# Tuning the density of Ge (P6_3/mmc) by pressure

The question is at which pressure the density of Ge (P6_3/mmc) comes to 5.44 g/cm³ to within 0.01 g/cm³. It is answered by calculations with Tersoff in LAMMPS. Calculations can be carried out at the following settings only: 0, 1.5, 3 and 4.5 GPa.

First setting: 0 GPa. Result: 5.33 g/cm³. The current result is too low. It is known that pressure raises the density, so the search moves to 1.5 GPa, where the value is 5.43 g/cm³. The value is within the tolerance, which ends the search after two runs.